# Tuning the band gap of K2Ag4S3 (C2/m) by share of K replaced by Na

The aim is to find the share of K replaced by Na at which K2Ag4S3 (C2/m) has a band gap of 0.362 eV, to within 0.010 eV. Calculations were carried out with r2SCAN in GPAW. The setting may take the values 0, 25, 50 and 100 % and no others.

The first run, at 25 %, gives 0.328 eV. As the value falls short of the target and the direction is not yet known, the next run is placed at 50 %. It gives 0.212 eV.

The previous step increased the distance from the target. A run on the other side, at 0 %, gives 0.359 eV. With 0.359 eV at 0 %, the target of 0.362 eV is met after three runs.